Tuning the density of IrW (Pmma) by biaxial strain in the (001) plane

Aim: to find the biaxial strain in the (001) plane at which the density of IrW (Pmma) reaches 20.79 g/cm³, within 0.03 g/cm³. Method: PBEsol calculations in the unnamed code. Calculations can be carried out at the following settings only: -0.75, 0, +0.75 and +1.5 %.

Starting at 0 %, the calculation yields 21.22 g/cm³. At this stage the result is too high, and stretching a crystal usually lowers its density. Setting +1.5 % is therefore run next. It gives 20.79 g/cm³. The value is within the tolerance, which ends the search after two runs.